### Search over strain along [001] under uniaxial stress for a target volume per atom in SiGe2C (P-4m2)

The question was at which strain along [001] under uniaxial stress the volume per atom of SiGe2C (P-4m2) reaches 16.378 Å³, within 0.010 Å³. We answered it with r2SCAN calculations in GPAW. The possible settings were -3, -2, -1 and 0 %, and runs were restricted to these.

The search began at 0 %. The result was 16.449 Å³.

Because stretching a crystal usually gives it more volume and the last result was too high, the next setting followed directly: −1 %. Its run gave 16.373 Å³. This was within the tolerance, so the search ended after two runs.